**Finding a target maximum zone-centre phonon frequency without LO shift among crystals that contain sulfur**

The aim was to find, among 12 crystals that contain sulfur, one whose maximum zone-centre phonon frequency without LO shift is 288.2 cm⁻¹ to within 6.0 cm⁻¹. I used PBE in SIESTA and calculated one candidate at a time. For each candidate, the mean nearest-neighbour distance is already known from earlier calculations. I collect these values in the following table.

| candidate | mean nearest-neighbour distance (Å) |
|---|---|
| CdHgS2 (P-4m2) | 2.562 |
| ZnS (NiAs type) | 2.556 |
| ZnCdSeS (P3m1) | 2.456 |
| NbPS4 (I-4) | 2.208 |
| KNbS3 (R3m) | 2.513 |
| Li6CS (P-6m2) | 2.186 |
| Hg4TeSeS2 (P3m1) | 2.623 |
| MgHgS2 (P-4m2) | 2.501 |
| CdZnS2 (P4/mmm) | 2.672 |
| Cd2SeS (P3m1) | 2.584 |
| CdS (zinc blende) | 2.573 |
| SrMgS2 (R-3m) | 2.777 |

For crystals that contain sulfur, earlier results indicate that a larger mean nearest-neighbour distance mostly goes with a smaller value of maximum zone-centre phonon frequency without LO shift, and I chose the candidates with this in mind.

I started with CdZnS2, which gives 273.5 cm⁻¹.

The result lies below the target, so the next candidate was Hg4TeSeS2, with a smaller mean nearest-neighbour distance of 2.623 Å. Its result is 279.7 cm⁻¹.

A straight line through the last two results puts the target at a mean nearest-neighbour distance of about 2.556 Å. Of the remaining candidates, ZnS comes nearest, at 2.556 Å. It gives 288.3 cm⁻¹.

So this is the crystal that the search was meant to find, reached after three runs.